Screening crystals of three elements for a crystal with a given minimum direct gap

To find a crystal among 13 crystals of three elements whose minimum direct gap is 6.08 eV, within 0.20 eV, we run TPSS calculations in VASP for one candidate at a time. Before these calculations, all structures were relaxed with r2SCAN.

For each candidate, the mean atomic mass is known in advance, as listed here.

```
candidate  structure  mean atomic mass (u)
AlGa2Sb3        Imm2                 88.62
Ga2HgSe4         I-4                 93.70
HfSi3O8         C2/m                 32.56
AlPO4         C222_1                 20.33
Mg3Te2Se        C222                 67.85
Zn3Te2Se        C222                 88.39
AlPO4           P2_1                 20.33
Hf3SnS8           P2                 75.89
LiInO2          R-3m                 38.44
GaAl3As4          Cc                 56.29
ScBiO3           R3m                 60.39
Mg8Se5S3         R3m                 42.84
Cd5Te4Se       I-4m2                115.14
```

The choice is guided by a trend seen in earlier results for crystals of three elements: a higher mean atomic mass mostly comes with a smaller minimum direct gap. The search opens with LiInO2, whose minimum direct gap is 2.13 eV. That falls short, so a crystal with a lower mean atomic mass is next. For AlPO4 (C222_1), with a mean atomic mass of 20.33 u, we find 6.09 eV. This crystal is the one we were looking for, found after two runs.